## Search for a target mean nearest-neighbour distance among crystals that contain indium

Using PBE in GPAW 26.7.0, the mean nearest-neighbour distance of 15 crystals that contain indium is calculated one candidate at a time until one lies within 0.0300 Å of 2.4736 Å. The following table lists the mean atomic mass of each candidate, which is already available.

```
candidate	structure	mean atomic mass (u)
Al3In2As5	R3m	68.52
In6AsP5	P3m1	76.56
InCuSe2	Pmn2_1	84.08
ScInSn2	Heusler	99.30
Ga5In2As7	Cm	78.76
In4As2PN	Pm	81.76
AlInCu2	P2/m	67.22
YIn2N3	Immm	60.09
Ga3InSb4	P-43m	101.38
Li4InAg3S4	P-43m	49.54
AlIn3Sb4	P-43m	107.31
In2ICl	P4/mmm	98.00
AlIn3N4	C2/m	53.43
GaInS3	P6_3/mmc	56.14
MnInNiSn	F-43m	86.79
```

Among crystals that contain indium, a higher mean atomic mass has mostly gone with a larger mean nearest-neighbour distance in earlier results, and the search uses this as a guide.

A first calculation for In6AsP5 gives 2.5851 Å.

The value is too high, so we turn to Al3In2As5, whose mean atomic mass is lower at 68.52 u. Its result is 2.5139 Å.

A linear estimate from the last two results places the target near a mean atomic mass of 63.97 u. The closest remaining candidate is AlInCu2, at 67.22 u, with 2.6432 Å.

The result for AlInCu2 moved away from the target, against the rule of thumb, so the mean atomic mass is not all that counts. The search continues. Being above the target, this calls for a lower mean atomic mass. GaInS3, at 56.14 u, gives 2.4849 Å.

With a result inside the tolerance, this is the crystal sought, found after four runs.